## Finding the biaxial strain in the (010) plane that gives ZrSnPb2O6 (Pmm2) the right density

This search looks for the biaxial strain in the (010) plane that brings the density of ZrSnPb2O6 (Pmm2) to 8.35 g/cm³, to within 0.02 g/cm³, using PBEsol in VASP 6.6.1. Because runs can only be performed at 0, +1.2, +2.4 and +3.6 %, the question comes down to choosing among these settings.

To begin with, a run at 0 % gives 8.49 g/cm³. So far the result is too high. Physics offers a guide here: stretching a crystal usually lowers its density. Following that hint, the next run uses +1.2 % and yields 8.36 g/cm³. This is within the tolerance of the target value, so no further runs are needed.